Exercise: at which biaxial strain in the (001) plane does the minimum direct gap of AlGa2As3 (Imm2) reach 0.797 eV, within 0.020 eV? We answer this with calculations using PBEsol in GPAW. Calculations are available only at -2, -1, 0, +1 and +2 %.

At 0 %, the first calculation gives 0.935 eV. The value is above the target. We do not yet know the direction. A second run at +2 % gives 0.650 eV.

The last two runs define a straight line. On it, the target lies at roughly +1.0 %. The closest setting we can use is +1 %, which gives 0.793 eV. The target of 0.797 eV is reached within the tolerance. The search ends after three runs.